Which of 10 crystals that contain zirconium comes to a formation energy of -2.699 eV/atom, within 0.100 eV/atom? Calculations with MACE-MPA-0 in MACE, made one candidate at a time, answer this. Earlier calculations give the mean nearest-neighbour distance for every candidate, as shown below.

| candidate | structure | mean nearest-neighbour distance (Å) |
|---|---|---|
| Zr2HfGeO8 | I-4 | 1.955 |
| ZrC | rock salt | 2.365 |
| ZrSiO4 | Ima2 | 1.744 |
| ZrHfTi2Cr2N6 | C2 | 2.091 |
| ZrRu2Mo | P4/mmm | 2.744 |
| Sr2ZrTiS6 | P4/mmm | 2.611 |
| YZrN2 | R-3m | 2.345 |
| K2ZrAl2O6 | R-3m | 1.957 |
| ZrWTe8 | P422 | 2.858 |
| ZrHfPdP | P2_1/m | 2.576 |

The choice was guided by earlier results for crystals that contain zirconium, in which a larger mean nearest-neighbour distance mostly came with a higher formation energy.

I began with Sr2ZrTiS6, which gave -1.566 eV/atom.

As the result was above the target, the next candidate needed a smaller mean nearest-neighbour distance. ZrHfTi2Cr2N6, with 2.091 Å, gave -1.288 eV/atom.

ZrHfTi2Cr2N6 did not follow the expected trend, and its result lies further from the target. Factors other than the mean nearest-neighbour distance evidently play a part. As the result was above the target, the next candidate needed a smaller mean nearest-neighbour distance. Zr2HfGeO8, with 1.955 Å, gave -3.146 eV/atom.

From the last two results, a linear estimate pointed to a mean nearest-neighbour distance of about 1.988 Å. Among the remaining candidates, K2ZrAl2O6 was closest, with 1.957 Å, and its result was -2.689 eV/atom.

With this result inside the tolerance, this crystal is the one sought, found after four runs.